This memo tracks a search: for Sc2CdSnO6 (P-6m2), what pressure brings the volume per atom to 12.089 Å³ within 0.040 Å³? Each run uses LDA in the unnamed plane-wave code. We can run the calculations at 0, 3, 6 and 9 GPa and at no other settings.

Starting point: 0 GPa, which gives 12.637 Å³. So far the result is too high. We know that pressure lowers the volume per atom, so that points to 6 GPa as the next setting. It gives 12.163 Å³. Right direction, not enough distance. The next run is further on, at 9 GPa, and gives 11.964 Å³. This one does not converge on a setting. The target, 12.089 Å³, lies between what 6 GPa and 9 GPa give, and both are outside the tolerance. 6 GPa comes closest with 12.163 Å³. Linear interpolation suggests about 7.1 GPa would hit it.